**Setting the mean nearest-neighbour distance of Cd2SiGeP4 (I-4) by share of P replaced by As**

For Cd2SiGeP4 (I-4), the share of P replaced by As is sought that brings the mean nearest-neighbour distance to 2.44 Å, within 0.01 Å, using PBEsol calculations in the unnamed code. The accessible settings are limited to 0, 25, 50, 75 and 100 %.

A first calculation at 50 % returns 2.37 Å.

This is too low, and a single run does not show which way to go. A second run at 75 % gives 2.38 Å.

That moved toward the target but fell short, so the search continues to 100 %, which gives 2.44 Å.

This is within the tolerance, so the search ends.